Using VASP with r2SCAN, we calculate the transverse speed of sound of one candidate at a time until one of the 14 crystals of space group P4/mmm comes within 0.1 km/s of 2.2 km/s. From earlier calculations we already know the volume per atom of every candidate. These values are collected in the following table.

```
candidate	volume per atom (Å³)
Zr2PC	15.886
WTeO6	13.491
MgCd	20.910
K2PdCl4	29.115
Hf3Pd5	17.102
Zr2BC	13.850
CoNi	10.621
SrAuO2	15.170
TiNbC2	10.852
RbMg4As2P	25.358
KLaHf2O6	13.695
SrAgO2	14.856
Cd2TeS	24.497
MnAl2	16.270
```

We can use what is known about crystals of space group P4/mmm. In earlier results, those with a larger volume per atom mostly had a lower transverse speed of sound, and we choose the next candidate accordingly.

We begin with KLaHf2O6, which gives 3.6 km/s.

The result is above the target, so the next candidate should have a larger volume per atom. We take MgCd, whose volume per atom is 20.910 Å³, and get 1.4 km/s.

A straight line through the last two results puts the target at a volume per atom of about 18.286 Å³. Of the candidates left, Hf3Pd5 comes nearest, with 17.102 Å³, and it gives 2.1 km/s.

This crystal is the one we were looking for, since its result lies within the tolerance of the target.